## A wanted band gap sought among crystals of space group Amm2

To identify which of 11 crystals of space group Amm2 reaches a band gap of 2.19 eV, within 0.10 eV, the candidates are calculated in turn with WC in SIESTA 5.4.2. For each candidate, the formation energy from earlier calculations is shown in the table.

```json
[
  {"candidate": "Ta3VS10", "formation energy (eV/atom)": -0.63},
  {"candidate": "BaZr2PbO6", "formation energy (eV/atom)": -3.07},
  {"candidate": "TaNbV2O10", "formation energy (eV/atom)": -2.54},
  {"candidate": "Pd5RuGe3", "formation energy (eV/atom)": -0.41},
  {"candidate": "Nb3Mo2CN4", "formation energy (eV/atom)": -1.13},
  {"candidate": "CaZn3O4", "formation energy (eV/atom)": -1.93},
  {"candidate": "K2Ta2P3Cl3", "formation energy (eV/atom)": -0.71},
  {"candidate": "Ni8Si6GeSn", "formation energy (eV/atom)": -0.38},
  {"candidate": "Ba2HfTiO6", "formation energy (eV/atom)": -3.50},
  {"candidate": "BaSrZn2O4", "formation energy (eV/atom)": -2.25},
  {"candidate": "BaZr2SnO6", "formation energy (eV/atom)": -3.05}
]
```

It is known from earlier results for crystals of space group Amm2 that the band gap is mostly smaller when the formation energy is higher. The search is directed accordingly.

1. As the first candidate, Ta3VS10 is calculated, and its band gap comes out as 0.32 eV.
2. This is too low, so a crystal with a lower formation energy is taken next: BaSrZn2O4, with -2.25 eV/atom. It gives 2.21 eV.

The target value of 2.19 eV is reached with this crystal, after two runs in total.